# Locating a prescribed density of states near the Fermi level within a set of crystals that contain platinum

The search covers 11 crystals that contain platinum. The target is a density of states near the Fermi level of 1.439 states/eV per atom with a tolerance of 0.050 states/eV per atom, and each candidate is calculated singly with RPBE in SIESTA. The crystal structures were relaxed beforehand with PBE. The mean atomic mass is already known for every candidate. The table below lists it.

<table>
<tr><th>candidate</th><th>structure</th><th>mean atomic mass (u)</th></tr>
<tr><td>PtSi</td><td>Pnma</td><td>111.58</td></tr>
<tr><td>NiPtW2</td><td>Pmmm</td><td>155.36</td></tr>
<tr><td>GaCu6Pt</td><td>P4/mmm</td><td>80.76</td></tr>
<tr><td>CoPt</td><td>CsCl type</td><td>127.01</td></tr>
<tr><td>Pd5PtSiGe2</td><td>Pm</td><td>100.06</td></tr>
<tr><td>NiPt</td><td>P4/mmm</td><td>126.89</td></tr>
<tr><td>Al2CuPt</td><td>P4/mmm</td><td>78.15</td></tr>
<tr><td>AlCuPt</td><td>Ima2</td><td>95.20</td></tr>
<tr><td>NiPtGe2</td><td>Pmn2_1</td><td>99.76</td></tr>
<tr><td>FeNi3CuPt3</td><td>P-4m2</td><td>110.09</td></tr>
<tr><td>NiPtGe2</td><td>Pmc2_1</td><td>99.76</td></tr>
</table>

The choice among candidates rests on a trend seen earlier for crystals that contain platinum. There, a higher density of states near the Fermi level mostly accompanies a higher mean atomic mass.

The search starts with CoPt, which gives 1.623 states/eV per atom. Since the result is too high, a candidate with a lower mean atomic mass is chosen. NiPt has a mean atomic mass of 126.89 u and gives 1.461 states/eV per atom. This crystal is therefore the one sought, and the search ends.